We looked for the pressure that brings the minimum direct gap of AlBN2 (P-6m2) to 2.06 eV (tolerance 0.01 eV), calculating with PBE+D3(BJ) in GPAW 26.7.0. Only 0, 1, 2 and 4 GPa can be used as settings for the runs.

Starting at 0 GPa, we obtain 2.23 eV. Starting from an extreme setting gave a value above the target. That leaves only the settings on one side, and 2 GPa comes next, at 2.06 eV. Close enough to 2.06 eV, so the search is complete.